Calculations with PBE in VASP serve to find the biaxial strain in the (001) plane that brings the volume per atom of Sc5InN6 (C2/m) to 11.910 Å³, to within 0.030 Å³. Calculations are available only at -1.6, -0.8, 0, +0.8 and +1.6 %, so the answer must be chosen from these settings.

The search begins at +1.6 % with a value of 12.042 Å³. The value so far is too high. Since stretching a crystal usually gives it more volume, the next run uses 0 %, which gives 11.787 Å³. A linear estimate places the target at about +0.77 %. At +0.8 %, the nearest available setting, the result is 11.914 Å³. The result is within the tolerance, which ends the search after three runs.